Calculations with HSE06@PBE in GPAW were made for one candidate after another, to find among 16 crystals that contain caesium one with a band gap of 3.82 eV within 0.20 eV. The crystal structures had been relaxed beforehand with PBE.

For all candidates, the mean atomic mass had been known in advance:

| candidate | structure | mean atomic mass (u) |
|---|---|---|
| Cs2BaPbBr6 | P4/mmm | 109 |
| Cs2HfI3Cl3 | R3m | 103 |
| CsLaZr2O6 | Amm2 | 55 |
| CsF | rock salt | 76 |
| CsAu | CsCl type | 165 |
| CsPbICl2 | Pmmm | 108 |
| CsSrI2Cl | P4/mmm | 102 |
| CsLiNb2O6 | R3 | 42 |
| CsPbIF2 | Pmmm | 101 |
| Cs2GaTlI3F3 | R3m | 98 |
| Cs2Ba2Br3Cl3 | P-4m2 | 89 |
| CsRb3ICl3 | Pm-3m | 78 |
| Cs3KBr4 | Im-3m | 95 |
| Cs2LiLaCl6 | P4/mmm | 62 |
| CsPbI2Cl | Pmmm | 126 |
| Cs3La3Si2Cl4 | Cc | 84 |

The choice of candidates followed earlier results for crystals that contain caesium, in which a higher mean atomic mass mostly came with a smaller band gap.

The first candidate, Cs2Ba2Br3Cl3, gave a band gap of 5.19 eV.

A result that high called for a higher mean atomic mass. The next candidate, Cs2BaPbBr6, with a mean atomic mass of 109 u, gave 3.09 eV.

A straight line through the last two results put the target at a mean atomic mass of about 102 u. Of the remaining candidates, CsSrI2Cl (102 u) came nearest and gave 4.76 eV.

The result exceeded the target, and CsPbICl2, whose mean atomic mass was 108 u, was chosen for its higher mean atomic mass. It gave 3.41 eV.

This was too low, so a crystal with a lower mean atomic mass came next: Cs2HfI3Cl3, with 103 u. It gave 3.85 eV.

The result matched the target of 3.82 eV within the tolerance, so this crystal was the one sought.